# Which thickness of a film with (110) faces gives the wanted ionisation energy for CdS (zinc blende)

I look for the thickness of a film with (110) faces that gives CdS (zinc blende) an ionisation energy of 5.969 eV, within 0.004 eV. Method: PBE, run in GPAW 26.7.0. Before computing the values, I relaxed the structures with PBEsol. The available settings are 6.2, 10.3, 14.4 and 18.6 Å, and nothing in between.

At 14.4 Å the result is 5.959 eV. That is below the target. I cannot yet tell the direction, so I run 18.6 Å as well. Result: 5.968 eV. This result is within the tolerance, so no further runs are needed.